One candidate at a time, calculations with PBE in the unnamed plane-wave code determine the density until one of 14 crystals that contain oxygen gives 9.1 g/cm³ within 0.2 g/cm³.

The table below gives the known mean atomic mass for all candidates.

| candidate | mean atomic mass (u) |
|---|---|
| Ga4O (Pm-3m) | 58.98 |
| Nb2O (Pnnm) | 67.27 |
| SnO2 (P6/mmm) | 50.24 |
| In2O3 (Ia-3) | 55.53 |
| HfSi2O6 (I4/mmm) | 36.74 |
| Mg3Zn2O3 (P3m1) | 31.46 |
| AlO3 (R-3m) | 18.74 |
| Bi4O (I4/mmm) | 170.38 |
| CoPdO2 (P4_2/mnm) | 49.34 |
| RbGaAsO4 (F-43m) | 42.02 |
| ZnBe2O3 (P3m1) | 21.90 |
| TeO4 (P4_2/nmc) | 38.32 |
| Zr2Pb2O3 (I4/mmm) | 92.12 |
| ZnSb2O (P6/mmm) | 81.22 |

For crystals that contain oxygen, earlier results link a higher mean atomic mass to a higher density in most cases. The choice of the next candidate follows this trend.

The first result, for Nb2O, is 8.2 g/cm³. Since the value lies below the target, the search picks ZnSb2O, whose mean atomic mass of 81.22 u is higher. It gives 5.9 g/cm³. The result for ZnSb2O moves away from the target, against the rule of thumb, so the mean atomic mass does not settle the matter alone. Since the value lies below the target, the search picks Bi4O, whose mean atomic mass of 170.38 u is higher. It gives 9.2 g/cm³. With this match, the search concludes after three runs.